### Searching films with (11-20) faces that contain nitrogen for a target ionisation energy

Among 9 films with (11-20) faces that contain nitrogen, we look for one whose ionisation energy equals 5.59 eV to within 0.04 eV. The ionisation energy is calculated with LAK in VASP, one candidate after another. The geometries entering these calculations come from a prior relaxation with PBE. The table below gives the band gap of every candidate, taken from earlier calculations.

```
candidate         crystal structure    film  band gap (eV)
AlB3N4(11-20)                  P3m1   6.8 Å           2.63
B2PN(11-20)                     R3m   7.3 Å           0.72
MgSiN2(11-20)                  P3m1   9.3 Å           2.18
AlN(11-20)                 wurtzite  11.0 Å           3.51
InN(11-20)                 wurtzite   7.1 Å           0.77
GaAlN2(11-20)                  P3m1   9.5 Å           2.78
Al2PN(11-20)                   P3m1   8.7 Å           1.78
ScAl2InN4(11-20)               R-3m   6.2 Å           0.38
In2PN(11-20)                   P3m1   5.8 Å           0.82
```

For films with (11-20) faces that contain nitrogen, earlier results suggest that the band gap and the ionisation energy tend to rise together: a larger band gap mostly comes with a higher ionisation energy. This helps us choose among the candidates.

Beginning with ScAl2InN4(11-20), we find an ionisation energy of 4.69 eV. Since the value is too low, the search turns to a larger band gap, choosing AlB3N4(11-20) (2.63 eV). It gives 5.58 eV. With this result inside the tolerance, we have found the crystal we were looking for.